At which biaxial strain in the (110) plane does Sr3TiRuO7 (I4mm) have a mean nearest-neighbour distance of 2.076 Å, within 0.003 Å? This is determined with PBEsol calculations in Quantum ESPRESSO. The answer must come from runs at -4.5, -3, -1.5 and 0 %, since these are the only settings that can be computed.

The search begins at 0 %, with a result of 2.096 Å. The current value is too high, and stretching a crystal usually moves its atoms apart. The search therefore moves to −3 %. The result there is 2.059 Å. From a straight line through the last two points, the target lies near −1.6 %. At −1.5 %, the nearest setting, the result is 2.078 Å. This is close enough to 2.076 Å. The search is complete.